The task is to find the share of Y replaced by Ti that gives YN (rock salt) a bulk modulus of 162 GPa within 3 GPa. Each run is a PET-OMAD-S calculation in UPET. Only 0, 25, 75 and 100 % are available as settings for the runs.

At 75 %, the first calculation gives 246 GPa. That is too high, and one run does not show which way to go, so the second run is at 25 %. It gives 170 GPa. The direction was right, but the step was too small. Going further to 0 % gives 157 GPa. Settings 0 % and 25 % are neighbours, and their results enclose 162 GPa. Neither is close enough. The nearest result is 157 GPa, from 0 %. Drawing a straight line between the two, the target would be reached near 10 %.